# Search for a target formation energy among crystals that contain niobium

The aim is a crystal among 9 crystals that contain niobium whose formation energy is -2.175 eV/atom, within 0.100 eV/atom. The formation energy is obtained with PBE in the unnamed code for one candidate after another. The table lists the known mean atomic mass of every candidate.

| candidate | mean atomic mass (u) |
|---|---|
| SrNb3O6 (R3m) | 46 |
| ScNbO4 (C2/c) | 34 |
| NbGe2 (P6_222) | 79 |
| HfTa4NbN6 (Cm) | 90 |
| YNbO4 (Cmmm) | 41 |
| HfTiNbO6 (Imm2) | 46 |
| CsCa2Nb3O10 (P4/mmm) | 41 |
| Sc2TaNbAgAu (Cm) | 111 |
| ZrNbN2 (P4/mmm) | 53 |

Earlier data on crystals that contain niobium show that the formation energy is mostly higher where the mean atomic mass is higher. This holds for crystals that contain niobium and directs the search. The first candidate is ScNbO4, with a formation energy of -3.036 eV/atom. This is too low, so a crystal with a higher mean atomic mass is next: ZrNbN2, at 53 u. It gives -1.332 eV/atom. The target lies below this value, so CsCa2Nb3O10, at a lower mean atomic mass of 41 u, is calculated next: -2.769 eV/atom. With the value too low, the next candidate is SrNb3O6, with a higher mean atomic mass (46 u). It yields -2.179 eV/atom. This crystal meets the target of -2.175 eV/atom, so the search stops here.